The question: which of 8 crystals of space group I-42m that contain tellurium has a net spin moment per atom of 0.6 μB, within 0.1 μB? We calculate the net spin moment per atom with PBEsol in VASP 6.6.1, one candidate at a time. Here is the density of states near the Fermi level for each candidate, taken from earlier calculations.

```
candidate   DOS within 0.2 eV of the Fermi level (states/eV per atom)
InFe2AgTe4                                                       0.89
ZrTl2NiTe4                                                       0.88
Mn2GaAgTe4                                                       0.20
MnCu2SnTe4                                                       0.28
CoCu2GeTe4                                                       0.66
FeAg2GeTe4                                                       0.79
MnAg2GeTe4                                                       0.37
Tl2NiSnTe4                                                       0.82
```

The choice is guided by earlier results for crystals of space group I-42m that contain tellurium, in which those with a higher density of states near the Fermi level mostly have a smaller net spin moment per atom.

1. The first candidate is FeAg2GeTe4, and its net spin moment per atom comes out as 0.4 μB.
2. Too low, so we move to a lower density of states near the Fermi level and try CoCu2GeTe4 (0.66 states/eV per atom), which gives 0.2 μB.
3. The result for CoCu2GeTe4 moved away from the target, against the rule of thumb, so the density of states near the Fermi level is not all that counts. We carry on with the search. Since the result is below the target, we pick MnAg2GeTe4, with a lower density of states near the Fermi level of 0.37 states/eV per atom. Result: 0.6 μB.

This is the crystal we were looking for, found after three runs.